# Search over biaxial strain in the (001) plane for a chosen density in Fe3CoNiPt (P4mm)

The density of Fe3CoNiPt (P4mm) is to be brought to 11.33 g/cm³, within 0.01 g/cm³, by adjusting the biaxial strain in the (001) plane. Each setting is calculated with PBEsol using VASP 6.6.1. Calculations are available only at the following settings: -1, -0.5, 0, +0.5 and +1 %.

The first run, at 0 %, gives 11.29 g/cm³.

Because stretching a crystal usually lowers its density, a value that is too low points the search towards −0.5 %, where the result is 11.33 g/cm³.

That is close enough to 11.33 g/cm³, and no further runs are made. In total two runs were needed.